# Identification of a crystal of prescribed density of states near the Fermi level among crystals that contain nickel

The task is to find, among 12 crystals that contain nickel, one whose density of states near the Fermi level equals 0.28 states/eV per atom within 0.04 states/eV per atom. Each candidate is calculated in turn with SIESTA 5.4.2 at the PBEsol level. Prior to these calculations, all structures were relaxed using PBE.

Known values of the mean atomic mass are given for all candidates in the following table.

| candidate | structure | mean atomic mass (u) |
|---|---|---|
| VNi2 | Immm | 56 |
| NiPdPt2 | Pmmm | 139 |
| NiSi | Pnma | 43 |
| Fe2CoNi | P4mm | 57 |
| VNiPd | Imm2 | 72 |
| BaNi2As2 | C2/m | 81 |
| CoNiPd2O4 | C2/m | 49 |
| TiNbNi2Si4 | P2/m | 46 |
| Ni3PtSi2Ge2 | Pm | 72 |
| Ni2SiGe | Pmn2_1 | 55 |
| CoNi2Pt | R3m | 93 |
| YNi | Pnma | 74 |

The choice is guided by earlier results for crystals that contain nickel, in which the density of states near the Fermi level is mostly higher where the mean atomic mass is higher.

The search is begun with VNiPd, for which 0.91 states/eV per atom is obtained. As the value lies above the target, NiSi is selected, having a lower mean atomic mass of 43 u. It gives 0.29 states/eV per atom. The target, 0.28 states/eV per atom, is met by this crystal, which is therefore the one sought.